MgZn3O4 (Pmm2): finding the strain along [100] under uniaxial stress that gives a target uniaxial stress

At which strain along [100] under uniaxial stress does the uniaxial stress of MgZn3O4 (Pmm2) come to 0.8 GPa, within 0.2 GPa? We answered this with rigid-ion Morse calculations in LAMMPS. Only -1.6, -0.8, +0.8 and +1.6 % are available as settings for the runs.

Starting at -0.8 %, we obtain -0.8 GPa. The current result is too low. Because more stretching needs more tensile stress, the search moved to +1.6 %, which gave 1.4 GPa.

From a straight line through the last two results, the target lies at about +0.95 %. At +0.8 %, the closest setting, the value is 0.7 GPa. This lies within the tolerance, which ends the search after three runs.